### Search among crystals of 6 elements for a target effective electron mass

The aim is to find, among 13 crystals of 6 elements, one with an effective electron mass of 0.53 mₑ, within 0.01 mₑ. Candidates are calculated one at a time with r2SCAN in VASP. For the candidates, earlier calculations provide the band gap listed here.

```json
[
  {"candidate": "SnPbBiSbCl2O4 (Amm2)", "band gap (eV)": 2.4},
  {"candidate": "Na4InBH8Cl2O8 (P-4m2)", "band gap (eV)": 4.3},
  {"candidate": "Sr4Cu4Se2SOF4 (I4mm)", "band gap (eV)": 1.1},
  {"candidate": "Sc3Al3Ga2In3BN12 (P3)", "band gap (eV)": 1.6},
  {"candidate": "Ag2HgSiTeSe2O (Cm)", "band gap (eV)": 0.3},
  {"candidate": "Ag2HgSiTe2SeO (Cm)", "band gap (eV)": 0.6},
  {"candidate": "BaCa2PbBiSbS (I4mm)", "band gap (eV)": 0.7},
  {"candidate": "Sc3Al3Ga3In2BN12 (P3)", "band gap (eV)": 2.1},
  {"candidate": "Al2GaInSbAsP2 (Cm)", "band gap (eV)": 0.3},
  {"candidate": "Sc3Al3GaIn4BN12 (P3)", "band gap (eV)": 1.7},
  {"candidate": "SnPbBiSbCl2O4 (Cm)", "band gap (eV)": 2.0},
  {"candidate": "Na4TiZn2SnSe6S2 (Cm)", "band gap (eV)": 1.0},
  {"candidate": "ZrZn4SiGeSnN8 (P1)", "band gap (eV)": 2.2}
]
```

The choice is guided by earlier results for crystals of 6 elements: those with a larger band gap mostly have a larger effective electron mass.

1. Starting with Na4TiZn2SnSe6S2, the effective electron mass comes out as 0.30 mₑ.
2. Since the result is too low, ZrZn4SiGeSnN8 is chosen for its larger band gap (2.2 eV). It gives 0.27 mₑ.
3. With ZrZn4SiGeSnN8, the result moved away from the target, against expectation from band gap. Other factors play a part, and the search goes on. Na4InBH8Cl2O8 follows, as its band gap of 4.3 eV is larger and the last result was too low. The result is 0.53 mₑ.

The search is complete, since this crystal's result is within the tolerance.